The band gap of Ta2O5 (Pmmn) as a function of the biaxial strain in the (100) plane

This section asks which biaxial strain in the (100) plane gives Ta2O5 (Pmmn) a band gap of 4.059 eV, within 0.020 eV. Each run is an HSE06 calculation in the unnamed plane-wave code. The geometries were taken from an earlier relaxation carried out with r2SCAN. The choice is restricted to the settings -1.6, 0, +0.8 and +1.6 %, since runs are possible at these values only.

A first calculation at 0 % yields 3.849 eV. The result lies below the target. To learn which way to go, we add a run at +1.6 %, which gives 4.066 eV. The result falls within the tolerance, which completes the search in two runs.